### Adjusting the mean nearest-neighbour distance of Hf2WMoN4 (C2/m) by strain along [010] under uniaxial stress

For Hf2WMoN4 (C2/m), the task is to locate the strain along [010] under uniaxial stress that gives a mean nearest-neighbour distance of 2.2200 Å, with a tolerance of 0.0005 Å. The runs are done with r2SCAN in VASP. It is worth keeping in mind that the runs are limited to a fixed set of settings, namely -1.2, 0, +1.2 and +2.4 %.

We start at -1.2 % and obtain 2.2134 Å.

As stretching a crystal usually moves its atoms apart, and the present value is too low, the search moves towards +1.2 %. With this setting we obtain 2.2203 Å. This result is close enough to the target of 2.2200 Å, and the search stops after two runs.